For MgAg (CsCl type), we looked for the share of Mg replaced by Li at which the Young's modulus was 41.71 GPa, give or take 1.00 GPa. We ran PET-OMAD-S in UPET at one setting after another. We restricted ourselves to 0, 33.3, 66.7 and 100 %, because no calculations could be carried out at any other setting.

As a starting point we chose 33.3 %. The result was 51.68 GPa. The value was above the target, but a single run did not show the direction to move in. We tried 100 % next and got 39.50 GPa.

We knew the target lay somewhere between 33.3 % and 100 %. So we ran 66.7 %, between those two settings, and obtained 44.84 GPa. Neither 66.7 % nor 100 % gave a result within the tolerance, although the target of 41.71 GPa fell between them, and no setting lay between these two. The best we could do was 100 %, at 39.50 GPa. Drawing a straight line between the two results, we estimated that the target would be reached at about 86 %.

The following table summarizes each run described above, from the first to the last.

```
share replaced (%)  Young's modulus (GPa)
33.3                                51.68
100                                 39.50
66.7                                44.84
```